We screen 14 crystals of space group Aem2 for a formation energy of -0.67 eV/atom, allowing 0.10 eV/atom, with sequential MACE-MPA-0 calculations in MACE. The following table collects the volume per atom of each candidate as obtained in earlier calculations.

| candidate | volume per atom (Å³) |
|---|---|
| MgAg2GeSe4 | 27.186 |
| Sc2GaBN4 | 10.999 |
| In2CdTe2Se2 | 34.022 |
| GaCd2AgO4 | 15.584 |
| LaYMgO4 | 13.416 |
| InCuO | 17.356 |
| LaLuMgO4 | 13.093 |
| CuInS2 | 21.942 |
| Mg2ZnHgTe3Se | 32.216 |
| ZnCu2SiTe4 | 27.978 |
| Mg2SiSnN4 | 12.622 |
| LaMgAlO4 | 13.609 |
| ZnAg2SnS4 | 23.685 |
| WMoSi2Ge2 | 14.446 |

The choice follows a trend from earlier results: among crystals of space group Aem2, a larger volume per atom mostly comes with a higher formation energy.

For CuInS2, the first candidate, the calculation gives -0.46 eV/atom.

To bring the value down, we move to InCuO, which has a smaller volume per atom (17.356 Å³). Its result is -0.56 eV/atom.

A straight line through the last two results puts the target at a volume per atom of about 12.311 Å³. Of the remaining candidates, Mg2SiSnN4 comes closest (12.622 Å³) and gives -0.74 eV/atom.

The value matches the target of -0.67 eV/atom within the tolerance, so this crystal ends the search after three runs.